### How the share of Al replaced by In sets the bulk modulus of AlNi (CsCl type)

Calculations with PBEsol, run in VASP, are used to find the share of Al replaced by In that brings the bulk modulus of AlNi (CsCl type) to 163.5 GPa, allowing 4.0 GPa either way. The choice is limited, as the calculations can be carried out only at 0, 33.3, 66.7 and 100 %.

A first calculation at 33.3 % comes out at 154.6 GPa.

So far the value is too low, and with a single run there is no telling which direction helps. At 100 %, the second run gives 140.0 GPa.

The last change made matters worse, so we switch to the other side and run at 0 %. The result is 173.3 GPa.

No setting meets the target of 163.5 GPa. It lies between the values for the adjacent settings 0 % and 33.3 %, and both fall outside the tolerance. 33.3 % comes closest, with 154.6 GPa. A simple linear interpolation puts the crossing point at around 17 %.

Here, for completeness, are all the calculations in the order they were done.

| share replaced (%) | bulk modulus (GPa) |
|---|---|
| 33.3 | 154.6 |
| 100 | 140.0 |
| 0 | 173.3 |